Runs with PBE in VASP were used to locate the biaxial strain in its plane at which the mean nearest-neighbour distance of WMo3S8 (single layer) equals 2.417 Å to within 0.001 Å. The set of possible settings is fixed: 0, +0.8, +1.6 and +3.2 %.

The first run, at 0 %, gives 2.412 Å. So far the value is too low. The next setting follows from the fact that stretching a crystal usually moves its atoms apart, which points to +1.6 %. Its result is 2.423 Å.

Drawing a straight line through the last two results gives roughly +0.73 %. The next run is at +0.8 %, the nearest available setting, and gives 2.417 Å. This is close enough to 2.417 Å, and the search ends after three runs.